Maximum zone-centre phonon frequency without LO shift of crystals that contain titanium: search for a target value

The search looks among 12 crystals that contain titanium for one with a maximum zone-centre phonon frequency without LO shift of 851 cm⁻¹, within 20 cm⁻¹. Candidates are calculated one by one with SevenNet-l3i5 in SevenNet. Below is the mean nearest-neighbour distance of each candidate, taken from earlier calculations.

| candidate | mean nearest-neighbour distance (Å) |
|---|---|
| TiSiO4 (Pmn2_1) | 1.834 |
| ZrHf2TiN4 (I-4m2) | 2.230 |
| TiTa2V5C4 (P3m1) | 2.051 |
| HfTi2TaO8 (Pmmm) | 2.013 |
| Ti3TaO8 (Immm) | 1.988 |
| TiAlBi2O6 (R3) | 2.020 |
| Hf2TiCN2 (P3m1) | 2.219 |
| Ca2TiTeO6 (C2/m) | 2.076 |
| TiTaGe2O6 (Fm-3m) | 2.133 |
| BaSrTi2Se6 (P4/mmm) | 2.733 |
| TiNbVSi6 (P2) | 2.524 |
| Sr2HfTiO6 (Pmm2) | 2.105 |

For crystals that contain titanium, earlier results link the mean nearest-neighbour distance to the maximum zone-centre phonon frequency without LO shift: where the mean nearest-neighbour distance is larger, the maximum zone-centre phonon frequency without LO shift is mostly lower. The choice of candidates follows this.

1. First, Sr2HfTiO6 is calculated: 741 cm⁻¹.
2. Since the value is below the target, Ti3TaO8 is chosen for its smaller mean nearest-neighbour distance of 1.988 Å. Its result is 719 cm⁻¹.
3. Against expectation, Ti3TaO8 gives a value further from the target. The mean nearest-neighbour distance is not the whole story, and further candidates follow. Since the value is below the target, TiSiO4 is chosen for its smaller mean nearest-neighbour distance of 1.834 Å. Its result is 857 cm⁻¹.

This crystal meets the target of 851 cm⁻¹, so the search stops here.